## Selecting from crystals that contain arsenic by minimum optical phonon frequency

Among 11 crystals that contain arsenic, one with a minimum optical phonon frequency of 47.7 cm⁻¹, within 3.0 cm⁻¹, is sought. Candidates are calculated one at a time with PET-OMat-S in UPET 0.3.1. For each candidate, the bulk modulus is known from earlier calculations:

```
candidate   structure  bulk modulus (GPa)
V2Al3As3          R32               88.02
Rb3Ag3As2        R-3m               18.58
TaNbAsN            Pc              129.63
Nb4AsP3            C2              177.94
AlInBiAs         Pmm2               43.31
ZnGeAsP           R3m               59.35
Sc2AgAsSe2      I-4m2               48.44
Ga4SbAs2P         R3m               55.74
Ga3As3N8           Pm               89.82
Ca2Hg2SbAs       P4mm               28.53
GaInAsP          Pmm2               59.06
```

In earlier results for crystals that contain arsenic, bulk modulus and minimum optical phonon frequency mostly rise together, a higher bulk modulus coming with a higher minimum optical phonon frequency. The next candidate is chosen accordingly.

The first candidate is GaInAsP, with a minimum optical phonon frequency of 68.7 cm⁻¹. The value is too high, so Ca2Hg2SbAs is tried next for its lower bulk modulus of 28.53 GPa. It gives 24.7 cm⁻¹. Linear estimate from the last two results: a bulk modulus of about 44.49 GPa. Next is AlInBiAs, nearest at 43.31 GPa, giving 46.5 cm⁻¹. Being close enough to 47.7 cm⁻¹, this crystal ends the search.